### Tuning the lattice parameter c of Sn (I4_1/amd) by share of Sn replaced by Si

The aim is the share of Sn replaced by Si at which Sn (I4_1/amd) has a lattice parameter c of 2.9038 Å, within 0.0300 Å. Runs with rSCAN in GPAW are used to find it. The available settings are limited to 0, 25, 50, 75 and 100 %.

At 75 %, the first result is 2.8409 Å. This is too low, and one run does not show which way to go. A second run at 100 % gives 2.6062 Å.

The direction was wrong. On the other side, at 50 %, the result is 2.9840 Å. The search ends without a match. The target of 2.9038 Å lies between the results for 50 % and 75 %, which are adjacent settings. Neither is within the tolerance. The nearer one is 75 %, with 2.8409 Å, and linear interpolation puts the target at about 64 %.